Finding the number of layers that sets the band gap of PtO2 (CdI2 type)

This search looks for the number of layers at which the band gap of PtO2 (CdI2 type) comes to 2.86 eV, within 0.02 eV. Each run uses HSE06@PBE in GPAW. These calculations start from structures relaxed with a different method, PBE+D3(BJ). Only the values 1, 2, 3 and 5 layers can be sampled in the calculations.

The search begins at 1 layer, which gives 3.22 eV. Run one used the outermost setting, and the value came out too high. The remaining settings are all on one side. The search moved to 3 layers. This run gave 2.92 eV. The last change helped but fell short. At 5 layers, further along, the result is 2.85 eV. This is within the tolerance of the target. The search ends here.